The search looks among 11 crystals that contain yttrium for one with a formation energy of -1.0342 eV/atom, within 0.1000 eV/atom. Candidates are calculated one by one with SevenNet-l3i5 in SevenNet 0.13.0.

Earlier calculations give the volume per atom for every candidate, as listed below.

```
candidate     structure  volume per atom (Å³)
YAlPd             P-62m                20.172
YGaPt             P-62m                20.001
YHF2             P4/mmm                20.554
LuY           CsCl type                31.157
LaYAl2O6          I-42m                10.773
YGaRu3Bi          P-6m2                19.217
YPdBi      half-Heusler                25.513
YScIn2N4            P-1                13.129
LaYAl2O6             Pm                12.653
YScGaN3            P3m1                12.063
YMg4NbO8            I-4                14.691
```

Earlier results for crystals that contain yttrium show that those with a larger volume per atom mostly have a higher formation energy. This trend guided the choice of candidates.

YHF2 comes first and gives a formation energy of -2.8468 eV/atom.

This is too low, so a crystal with a larger volume per atom is next: LuY, at 31.157 Å³. It gives 0.0723 eV/atom.

By a straight line through the two latest results, the target lies near a volume per atom of 27.138 Å³. The nearest remaining candidate is YPdBi, with 25.513 Å³, which gives -0.9484 eV/atom.

This crystal meets the target of -1.0342 eV/atom, so the search stops here.